This entry records a search over share of Mg replaced by Cd for MgAg (CsCl type). The target is a density of 9.0 g/cm³, within 0.2 g/cm³, and each run is a PBE calculation in Quantum ESPRESSO 7.5. The available runs cover 0, 33.3, 66.7 and 100 % and nothing in between.

I start at 0 % and get 5.9 g/cm³. My first run used a setting at one end of the available range, and the value came out too low. That left only the settings on one side. I ran 66.7 % next, and it gave 8.3 g/cm³. A straight line through the last two runs reaches the target at about 86 %. The nearest setting available is 100 %, which gives 9.5 g/cm³. This search has no successful setting. Between the neighbouring settings 66.7 % and 100 % the result passes the target of 9.0 g/cm³, but neither run lands within the tolerance. I record 100 %, at 9.5 g/cm³, as the closest. A straight line between the two results crosses the target at about 86 %.